The band gap of RbCl (CsCl type) was to be brought to 5.04 eV, within 0.01 eV, by choice of the biaxial strain in the plane normal to [001]. The runs used PBEsol in the unnamed code. The set of settings was fixed in advance at -2.19, -0.13, 0 and +1.7 %, so runs could be made at these values only.

A first run at -0.13 % gave 4.95 eV.
The value was too low. With only one run, the direction was unknown, so a second run followed at -2.19 %, giving 5.04 eV.
This met the target of 5.04 eV: at -2.19 %, the value was 5.04 eV, after two runs.